## Density of ZnGeN2 (P-6m2) versus pressure: search for a target value

Target: a density of 5.431 g/cm³ for ZnGeN2 (P-6m2), within 0.020 g/cm³. The pressure is varied, and each run is calculated with PBE+D3(BJ) in VASP. Only the settings 0, 1.5, 3 and 6 GPa are accessible to the calculations.

At 0 GPa, the first run yields 5.332 g/cm³. Because pressure raises the density, a value that is too low points to the next setting, 1.5 GPa. It gives 5.444 g/cm³. With the target of 5.431 g/cm³ met within tolerance, no further run is needed. The search took two runs.